The task is to find, among 13 crystals that contain hydrogen, a crystal whose density is 2.26 g/cm³ to within 0.20 g/cm³. Each candidate is calculated separately using the unnamed plane-wave code with r2SCAN. Here is the mean atomic mass of every candidate, known in advance.

```
candidate        mean atomic mass (u)
Mg2OsH6 (Fm-3m)                 27.21
Mg3H4O5 (P-3m1)                 13.08
Na3TeH (Pm-3m)                  39.52
La2H3 (P-3m1)                   56.17
TiH2 (Pn-3m)                    16.63
NaH (CsCl type)                 12.00
TiH2 (I4/mmm)                   16.63
AlH2O2 (P-3m1)                  12.20
CaH2F4 (Fddd)                   16.87
KB3H8 (Cmcm)                     6.63
LiAlH4 (I4_1/a)                  6.33
CsH (I4/mmm)                    66.96
VH2 (fluorite)                  17.65
```

To choose the next candidate, I relied on earlier results for crystals that contain hydrogen: in these, a higher mean atomic mass mostly comes with a higher density.

Starting with CsH, I get 3.43 g/cm³ for the density. Since the result is too high, I moved to La2H3, whose mean atomic mass is lower at 56.17 u. The result is 5.69 g/cm³. The rule of thumb failed for La2H3, whose result moved away from the target. The mean atomic mass alone does not settle it, so the search continues. Since the result is too high, I moved to Mg3H4O5, whose mean atomic mass is lower at 13.08 u. The result is 2.61 g/cm³. From a linear estimate over the last two runs, the mean atomic mass should be about 8.18 u. The closest remaining candidate is KB3H8 at 6.63 u, which gives 1.14 g/cm³. Drawing a straight line through the two latest results suggests a mean atomic mass of roughly 11.54 u. The closest remaining crystal is NaH, at 12.00 u, which yields 1.58 g/cm³. Since the result is too low, I moved to AlH2O2, whose mean atomic mass is higher at 12.20 u. The result is 2.38 g/cm³. This crystal is the one that matches the target of 2.26 g/cm³, so the search is complete.